At what share of Nb replaced by W does the volume per atom of Nb (bcc) reach 16.5 Å³, within 0.1 Å³? Calculations with PET-OMAD-S in UPET answer the question. Runs were possible at a fixed set of values, namely 0, 25, 50, 75 and 100 %.

We start at 75 %. The result is 16.1 Å³.

So far the value is too low. To learn which way to move, we also run at 50 %. That gives 16.5 Å³.

At 50 %, the result is 16.5 Å³. That meets the target of 16.5 Å³. The search took two runs.